# TiNb3O8 (Immm): adjusting pressure to reach a target mean nearest-neighbour distance

We look for the pressure that brings the mean nearest-neighbour distance of TiNb3O8 (Immm) to 1.96 Å, within 0.01 Å, calculating each setting with revPBE in SIESTA 5.4.2. The settings available for the runs are 0, 4, 8 and 16 GPa, and no others.

The search opens with a run at 0 GPa, which gives 2.03 Å. The current value is too high. From physics, pressure usually brings the atoms closer together. That points us to 8 GPa, and the run gives 1.99 Å. A linear estimate based on the last two runs gives 14.0 GPa. Next is 16 GPa, the closest available setting, with a result of 1.97 Å. That result is close enough to the target of 1.96 Å, and we stop after three runs.